Problem: at which pressure does the volume per atom of W5Mo2N7 (P-6m2) reach 9.83 Å³, within 0.01 Å³? Calculations with MACE-MPA-0 in MACE answer this. Runs can be carried out at 0, 2, 4 and 6 GPa and at no other setting.

The first run, at 0 GPa, gives 9.87 Å³. The last result is too high, and pressure lowers the volume per atom. Accordingly, 4 GPa is tried next. It yields 9.79 Å³.

A straight line through the last two runs reaches the target at about 2.0 GPa. The nearest available setting is 2 GPa, which gives 9.83 Å³. The tolerance is met, so no further run is needed.